The Debye temperature of crystals of space group P-43m that contain phosphorus and the selection of a candidate

We looked for a crystal with a Debye temperature of 447.2 K, within 30.0 K, among 15 crystals of space group P-43m that contain phosphorus. Each candidate was calculated in turn with PBEsol in VASP. Before the search, the mean atomic mass of every candidate was available. These values are listed in the table that follows.

| candidate | mean atomic mass (u) |
|---|---|
| NaSrIn3P4 | 64.33 |
| Al4P3N | 26.86 |
| Li4Mg4As3P | 31.73 |
| B4P3N | 18.77 |
| GaB3P4 | 28.26 |
| B4SbP3 | 32.24 |
| Al4As3P | 45.46 |
| In4P3N | 70.78 |
| B4AsP3 | 26.39 |
| In3BP4 | 59.90 |
| AlB3P4 | 22.91 |
| InB3P4 | 33.89 |
| Li4Zn4AsP3 | 38.09 |
| Li4Zn4Sb3P | 57.13 |
| Sn3P4 | 68.58 |

For crystals of space group P-43m that contain phosphorus, earlier work had found that the Debye temperature tended to be lower when the mean atomic mass was higher. This served as a guide in choosing candidates.

For Li4Zn4Sb3P, the first candidate, the Debye temperature was 320.9 K.

The result fell short of the target, and a candidate with a lower mean atomic mass was chosen, Al4As3P at 45.46 u. This gave 409.2 K.

A linear estimate from the last two results placed the target near a mean atomic mass of 40.44 u. The closest remaining candidate was Li4Zn4AsP3, with 38.09 u, which gave 472.0 K.

This result met the target of 447.2 K within the tolerance, so the crystal sought had been identified after three runs.